To find a crystal with a Young's modulus of 273 GPa (tolerance 10 GPa) among 13 crystals that contain titanium, we calculated candidates individually with PET-OMat-S in UPET 0.3.1.

The formation energy of each candidate, known from earlier calculations, is listed in the following table.

```
candidate   structure  formation energy (eV/atom)
TiNbCo4        P4_122                      −0.233
TiPdTe4         P-3m1                      −0.487
TiVCN            P3m1                      −0.781
TiTa3P4         Pm-3m                      −0.597
TiNi2RuSi8       P2/m                      −0.277
HfTi5Sn4         P4/m                      −0.263
Zr2TiN3          Immm                      −1.759
TiVCr4C4         C2/m                      −0.304
TiNbSi4          F222                      −0.554
Ti2VCN2          P3m1                      −1.299
ZrTiWC2           R3m                      −0.596
Hf3TiSi8         C222                      −0.475
TiCrC2         P4/mmm                      −0.329
```

Among crystals that contain titanium, a higher formation energy has mostly gone with a lower Young's modulus in earlier results. The search was guided by this relation.

The first candidate, TiCrC2, gives a Young's modulus of 367 GPa. Next, TiNbCo4 was chosen for its higher formation energy of −0.233 eV/atom, since the previous value was too high. It yields 266 GPa. Since its value matches the target of 273 GPa within the tolerance, this crystal is the one that was looked for.